**A crystal with the chosen maximum zone-centre phonon frequency without LO shift among crystals that contain nickel**

The question is which of 11 crystals that contain nickel has a maximum zone-centre phonon frequency without LO shift of 381.2 cm⁻¹, within 7.0 cm⁻¹. The maximum zone-centre phonon frequency without LO shift is calculated for one candidate at a time with SevenNet-0 in SevenNet 0.13.0.

The mean atomic mass of each candidate is already known and is listed below.

```
candidate    structure  mean atomic mass (u)
Fe3Co2Ni7        P-4m2                  58.0
FeCoNi2           Pmm2                  58.0
Co2NiPtSi4          Pm                  60.5
Ni3PtSi3Ge          Pm                  66.0
Ni3Cu3Sn2         Pmm2                  75.5
Ni4Pt4Si7Ge         Pm                  80.3
Fe2Co3Ni3         P4mm                  58.1
Fe2Ni2PdPt3       Cmmm                 115.1
Nd2NiSnO6       P4/mmm                  56.2
NiW3             Fm-3m                 152.6
Fe2NiPt           Cmmm                  91.4
```

Among crystals that contain nickel, the mean atomic mass and the maximum zone-centre phonon frequency without LO shift have mostly moved in opposite directions in earlier results: where the mean atomic mass is higher, the maximum zone-centre phonon frequency without LO shift is usually lower. The search uses this as a guide.

1. The first candidate is Ni3Cu3Sn2, and its maximum zone-centre phonon frequency without LO shift comes out as 216.4 cm⁻¹.
2. Since the value is too low, a lower mean atomic mass is needed. Nd2NiSnO6 has 56.2 u and gives 768.4 cm⁻¹.
3. The last two results, on a straight line, call for a mean atomic mass near 69.7 u. Ni3PtSi3Ge comes closest with 66.0 u and gives 358.5 cm⁻¹.
4. A linear estimate from the last two results gives a mean atomic mass of about 65.5 u. The closest remaining candidate is Co2NiPtSi4 (60.5 u). Its result is 377.2 cm⁻¹.

With this, the crystal that meets the target of 381.2 cm⁻¹ is found, and the search ends.